Aim: to find the biaxial strain in the (0001) plane at which the minimum direct gap of AlInO3 (R32) reaches 2.82 eV, within 0.01 eV. Method: PBE+D3(BJ) calculations in GPAW 26.7.0. No relaxation was performed at this stage. The structures had already been relaxed with PBEsol. The protocol allows calculations at -0.5, 0, +0.5 and +1 % and at no intermediate or further settings.

An initial run at 0 % returns 2.90 eV.

Above target, direction unknown. Second run at +0.5 %: 2.82 eV. With this result inside the tolerance, the search is concluded.